## Control of the band gap of BaTiO3 (Amm2) by the strain along [010] under uniaxial stress

The aim is to find the strain along [010] under uniaxial stress that brings the band gap of BaTiO3 (Amm2) to 2.99 eV within 0.01 eV. We calculate this with r2SCAN in Quantum ESPRESSO. A relaxation with PBE provides the crystal structures used here. We compute this quantity only at 0, +1, +2 and +3 %.

At 0 %, the calculation yields 2.86 eV. Because the first run sits at an extreme setting and its value falls short of the target, every remaining candidate lies on one side. The next run uses +2 % and yields 2.99 eV. With this value inside the tolerance around the target of 2.99 eV, the search concludes.